We seek the thickness of a film with (110) faces at which CoCu2 (fluorite) attains a maximum atomic spin moment of 1.787 μB, within 0.005 μB, using PBE calculations in GPAW. Calculations are, however, available only at 3.9, 5.9, 7.8 and 9.8 Å, so the answer must be drawn from these settings alone.

The first run, at 7.8 Å, gives 1.765 μB.

As the value is below the target and the direction is not yet known, a second point is taken at 5.9 Å, giving 1.713 μB.

The last step went the wrong way, so the next run is at 9.8 Å, on the other side. It gives 1.787 μB.

This falls within the tolerance, and the search concludes after three runs.